We look for the biaxial strain in its plane that brings the mean nearest-neighbour distance of GaTe (single layer) to 2.557 Å (tolerance 0.001 Å), using PBE+D3(BJ) in VASP. Runs are possible only at -0.75, 0, +0.75 and +1.5 %.

The first run, at +0.75 %, gives 2.568 Å.
The current result is too high. It is known that stretching a crystal usually moves its atoms apart. This points to −0.75 %, which gives 2.557 Å.
This meets the target of 2.557 Å within the tolerance, and the search stops.